At which biaxial strain in the (001) plane does the density of Si3Ge3N8 (C2) come to 4.69 g/cm³, to within 0.01 g/cm³? We answer this question with PBEsol calculations in Quantum ESPRESSO. Runs may be carried out at -1.6, -0.8, 0, +0.8 and +1.6 %, and at no other settings.

We begin at +0.8 %, which yields 4.66 g/cm³. As the value found so far is too low and stretching a crystal usually lowers its density, the search continues with -0.8 %. The result at this setting is 4.76 g/cm³. Drawing a straight line through the two most recent points, we expect the target at roughly +0.32 %. The closest setting we can use is 0 %. It gives 4.71 g/cm³. The settings 0 % and +0.8 % are neighbours, and their results bracket the target of 4.69 g/cm³. Neither result, however, lies within the tolerance. The closer of the two is 0 %, with 4.71 g/cm³. A straight line between the two results reaches the target at about +0.32 %.